Here I looked for the biaxial strain in the (001) plane that gives ZrTiO4 (Pmn2_1) a volume per atom of 18.52 Å³, allowing a deviation of 0.03 Å³. All runs used PET-MAD-S 1.6 in UPET. Since the calculations can only be done at -2, -1, 0, +1 and +2 %, the question really comes down to which of these settings gets closest.

I started at 0 %, which gives 18.89 Å³. The current result is too high, and stretching a crystal usually gives it more volume. Putting those two together, the next setting to try was −1 %. It gave 18.82 Å³. The value moved toward the target, though not far enough. Going further, to −2 %, gives 18.52 Å³. Since this is within the tolerance, the search is finished, with three runs in total.